### Screening crystals of space group P-3m1 by density

Here the question is which of 10 crystals of space group P-3m1 has a density of 5.395 g/cm³, within 0.100 g/cm³. To answer it, I calculate the density with LDA in the unnamed plane-wave code, one crystal at a time. The table below gives the mean atomic mass of each candidate, which is known in advance.

\begin{tabular}{lr}
\hline
candidate & mean atomic mass (u) \\
\hline
GeSb4Te7 & 121.1 \\
Al2O3 & 20.4 \\
In2O & 81.9 \\
CaAl2Ge2 & 47.9 \\
Mo2C & 68.0 \\
La2O3 & 65.2 \\
Ge2Sb2Te5 & 114.1 \\
Cs3Bi2Br9 & 109.7 \\
NiO2 & 30.2 \\
Mg2ZnO3 & 27.0 \\
\hline
\end{tabular}

For crystals of space group P-3m1, earlier results suggest that the density is mostly higher where the mean atomic mass is higher. I let this guide the search.

I start with Mg2ZnO3, whose density comes out as 4.919 g/cm³.

The value falls short of the target, so I move to NiO2, whose mean atomic mass of 30.2 u is higher. The calculation gives 5.416 g/cm³.

This is the crystal I was looking for, so the search ends here.